Using PET-MAD-S 1.6 in UPET 0.3.1, we searched for the biaxial strain in the (10-10) plane that brings the mean nearest-neighbour distance of Mg2TiSnO6 (R3) to 1.961 Å, with a tolerance of 0.002 Å. The calculations could only be carried out at -3.6, -2.4, -1.2 and 0 %, so the answer has to be read from these settings.

A first run at 0 % yielded 1.972 Å. The value obtained so far was too high, and since stretching a crystal usually moves its atoms apart, the search moved to -1.2 %, which gave 1.961 Å. Since this is within the tolerance, the search was complete.